Finding the uniaxial strain along z at which PtS (P4_2/mmc) reaches a target energy above the undeformed crystal

We determine at what uniaxial strain along z the energy above the undeformed crystal of PtS (P4_2/mmc) comes to 2.1 meV/atom within a tolerance of 0.8 meV/atom. The calculations are carried out with PBEsol in the unnamed code. Within the present set of calculations, the setting can take only the values +0.6, +1.2, +1.8, +2.4 and +3 %, and values in between are not accessible.

A first calculation at +1.8 % gives a value of 5.9 meV/atom.

As the current result is too high and the energy rises as the crystal is deformed further, the search continues on the side this indicates, with +1.2 %. That run gives 2.6 meV/atom. Since this falls inside the tolerance, the search ends, after two runs in total.